## Target uniaxial stress of Ni3PdSi4 (Pm): scan in strain along [010] under uniaxial stress

For Ni3PdSi4 (Pm), the strain along [010] under uniaxial stress is varied until the uniaxial stress is within 0.200 GPa of 1.498 GPa. All runs use MACE-MPA-0 in MACE. No runs are provided outside the set -2.4, -1.2, +1.2 and +2.4 %.

The search starts at +1.2 %, which gives 0.734 GPa.

+2.4 % is chosen next. The value so far is too low, and more stretching needs more tensile stress. The run with +2.4 % gives 1.387 GPa.

This is within the tolerance, and the search ends.